Using PBE in GPAW 26.7.0, I went through 12 crystals that contain aluminium one at a time to find one with a minimum direct gap of 0.43 eV, allowing 0.10 eV. I used structures that had been relaxed beforehand with PBEsol.

The table below gives the known mean atomic mass of each candidate.

| candidate | mean atomic mass (u) |
|---|---|
| SrZrAl2O6 (R32) | 32.88 |
| Al2GaSb2As (Imm2) | 73.69 |
| YAlSe3 (R32) | 70.56 |
| SrHfAl2O6 (Imm2) | 41.61 |
| Al2In2AsP3 (Pmm2) | 56.43 |
| AlIn2AsP2 (I-4m2) | 65.58 |
| AlB3PN3 (Cm) | 16.55 |
| AlGa3Sb4 (Pmm2) | 90.40 |
| Sc2AlN3 (Immm) | 26.49 |
| AlInP2 (Pmc2_1) | 50.94 |
| Al2In3SbP4 (Cm) | 64.41 |
| AlGaIn6N8 (P3m1) | 56.11 |

For crystals that contain aluminium, a higher mean atomic mass had mostly gone with a smaller minimum direct gap in earlier results. I chose candidates with that in mind.

My first pick was SrZrAl2O6, with a result of 3.60 eV. That was too high, so I took a crystal with a higher mean atomic mass next: AlGa3Sb4, with a mean atomic mass of 90.40 u. It gave 0.38 eV. That matched the target of 0.43 eV within the tolerance, which made this crystal the answer.